Matching a target electron affinity among films that contain boron

We look for an electron affinity of 4.517 eV, within 0.030 eV, among 12 films that contain boron. Each candidate is calculated in turn with PBE in VASP 6.6.1. The table below collects the band gap for every candidate, as found in earlier calculations.

```
candidate	crystal structure	film	band gap (eV)
Al2BAs3(11-20)	P3m1	7.7 Å	0.8
Al2GaB3P3N3(10-10)	P31m	4.8 Å	1.5
Al3B2P5(100)	Imm2	3.6 Å	1.4
GaBSb2(11-20)	R3m	8.1 Å	0.3
AlB2SbP2(11-20)	P3m1	7.2 Å	0.3
InBSbP(11-20)	P3m1	3.9 Å	0.9
B2SbAs(11-20)	R3m	7.2 Å	0.4
AlBAs2(11-20)	–	9 Å, As at the surface	0.4
Al3BP4(010)	Cm	9.3 Å	1.5
BP(10-10)	wurtzite	5.5 Å	0.9
B3SbP2(11-20)	P3m1	8.5 Å	0.2
AlGaB2N4(010)	–	10 Å, Ga at the surface	1.5
```

For films that contain boron, earlier results suggest that band gap and electron affinity move in opposite directions: a larger band gap usually means a smaller electron affinity. This is how the candidates are chosen.

First calculated: B3SbP2(11-20), giving 4.774 eV.

Too high, so a larger band gap is wanted next. Al2BAs3(11-20), with 0.8 eV, gives 4.317 eV.

Since the value lies below the target, we take AlBAs2(11-20), whose band gap is smaller at 0.4 eV. Its result is 4.488 eV.

So this crystal meets the target 4.517 eV, and no further candidates need to be checked.